The question here is which of 14 crystals that contain antimony has a band gap of 0.75 eV, to within 0.06 eV. We calculate the band gap for one candidate at a time with HSE06+D3(BJ) in VASP. Before these calculations, all structures had been relaxed using PBE. For every candidate, the mean atomic mass is known in advance and is listed below.

```json
[
  {"candidate": "Ag3Bi2SbS6 (P-3m1)", "mean atomic mass (u)": 87.97},
  {"candidate": "GaSb (I-4m2)", "mean atomic mass (u)": 95.74},
  {"candidate": "Ba2ZnBiSb (Ima2)", "mean atomic mass (u)": 134.16},
  {"candidate": "Al3InSb4 (P-43m)", "mean atomic mass (u)": 85.35},
  {"candidate": "Al4Sb2AsP (Pm)", "mean atomic mass (u)": 57.17},
  {"candidate": "AlIn5Sb6 (P3m1)", "mean atomic mass (u)": 110.97},
  {"candidate": "Al5Sb3As2 (I-4m2)", "mean atomic mass (u)": 65.00},
  {"candidate": "In2SbAs (R3m)", "mean atomic mass (u)": 106.58},
  {"candidate": "In3Sb2As (P3m1)", "mean atomic mass (u)": 110.48},
  {"candidate": "Ga4Sb2AsP (Pm)", "mean atomic mass (u)": 78.54},
  {"candidate": "In2SbP (Pmm2)", "mean atomic mass (u)": 95.59},
  {"candidate": "Al3InSbAs3 (R3m)", "mean atomic mass (u)": 67.79},
  {"candidate": "GaInSb2 (P3m1)", "mean atomic mass (u)": 107.02},
  {"candidate": "B4Sb2AsP (Pm)", "mean atomic mass (u)": 49.08}
]
```

Previous results for crystals that contain antimony point to a trend: a higher mean atomic mass mostly comes with a smaller band gap. The search follows this trend. We start with Al3InSb4, which gives 1.50 eV. The result is too high. Choosing a higher mean atomic mass, we take AlIn5Sb6, whose mean atomic mass is 110.97 u, and get 0.36 eV. From a straight line through the last two results, the mean atomic mass we want is about 102.21 u. The nearest remaining candidate is In2SbAs (106.58 u), giving 0.00 eV. The result for In2SbAs has moved away from the target, against the rule of thumb, so the mean atomic mass is clearly not all that counts. The search continues. Since the value is too low, a crystal with a lower mean atomic mass comes next. That is Ag3Bi2SbS6, at 87.97 u, and it yields 0.77 eV. The result meets the target of 0.75 eV, so this is the crystal we wanted.